Calculations with HSE06 in the unnamed code were used to determine at which biaxial strain in the (100) plane the volume per atom of Ta2O5 (Cmmm) came to 14.375 Å³, within 0.030 Å³. Runs could be performed only at 0, +1.2, +2.4 and +3.6 %.

The first value obtained, at 0 %, was 13.732 Å³. Because stretching a crystal usually gives it more volume, and the value obtained so far was too low, the appropriate next setting was +2.4 %. It gave 14.164 Å³.

A straight line through the last two runs reached the target at about +3.6 %. The nearest available setting was +3.6 %, which gave 14.382 Å³. The search was therefore finished, having reached 14.375 Å³ within the tolerance.